For LaCl3 (P6_3/m), the share of Cl replaced by Br giving a band gap of 3.5 eV within 0.1 eV is located with PBE calculations in Quantum ESPRESSO. Before the calculations, each structure was relaxed with PBEsol. The accessible settings are limited to 0, 16.7, 66.7, 83.3 and 100 %.

A first run at 100 % gives 3.0 eV. The first run, at the limit of the available settings, gave too low a value. Only the settings on one side are left, and 66.7 % is tried next: 3.2 eV. A linear estimate from the last two runs puts the target at about 17 %. The nearest setting available is 16.7 %, which gives 3.5 eV. The result matches the target of 3.5 eV within tolerance, and no further runs are needed.